The question was at which biaxial strain in the (001) plane the volume per atom of ZrTiCl8 (P2) reached 26.314 Å³, within 0.030 Å³. We answered it with r2SCAN+D3(BJ) calculations in VASP. Runs were possible only at 0, +0.5, +1 and +1.5 %.

The first run was at +0.5 %. It gave 26.111 Å³. So far the result was too low. It is known that stretching a crystal usually gives it more volume. That pointed to +1 % as the next setting. The run gave 26.326 Å³. This lay within the tolerance of the target, so we stopped. By interpolation, exactly 26.314 Å³ corresponded to about +0.972 %.